### Maximum atomic spin moment of Nb2Co7 (C2/m) as a function of biaxial strain in the (100) plane

The question is which biaxial strain in the (100) plane gives Nb2Co7 (C2/m) a maximum atomic spin moment of 0.96 μB, allowing 0.01 μB. It is settled by PBEsol calculations in GPAW. The data cover the settings -1.6, -0.8, 0, +0.8 and +1.6 % and no others.

The search begins at +1.6 %, with a result of 1.05 μB. Too high a value at the very first setting, which lies at one end of the range, leaves settings on one side only. Of these, 0 % is tried next and gives 0.96 μB. With that, the result lies within the tolerance, and the search stops after two runs.